### Identification of a crystal with a given minimum optical phonon frequency among crystals of space group I-4 that contain selenium

The question is which of 10 crystals of space group I-4 that contain selenium has a minimum optical phonon frequency of 71.88 cm⁻¹, within 3.00 cm⁻¹. The minimum optical phonon frequency is calculated for one candidate at a time with PET-OMat-S+D3(BJ) in UPET. The following table lists the candidates together with their volume per atom, taken from earlier calculations.

| candidate | volume per atom (Å³) |
|---|---|
| Hg5Te4Se | 34.00 |
| Cu2SiPbSe4 | 24.19 |
| Cu2SnPbSe4 | 26.40 |
| Al4SeC2S | 15.69 |
| LiGeBSe4 | 21.93 |
| ZnAlGaSe4 | 23.66 |
| Cd5Te4Se | 33.42 |
| Mg5Te4Se | 31.44 |
| Ga4SeC2S | 16.37 |
| TiCu2PbSe4 | 24.55 |

Within crystals of space group I-4 that contain selenium, those with a larger volume per atom have in earlier results mostly shown a lower minimum optical phonon frequency. The next candidate is chosen with this in mind.

1. Starting with Ga4SeC2S, one obtains 103.43 cm⁻¹.
2. This is too high, so a crystal with a larger volume per atom is taken next: LiGeBSe4, with a volume per atom of 21.93 Å³. It gives 71.44 cm⁻¹.

The crystal thus meets the target of 71.88 cm⁻¹, and no further candidate is examined.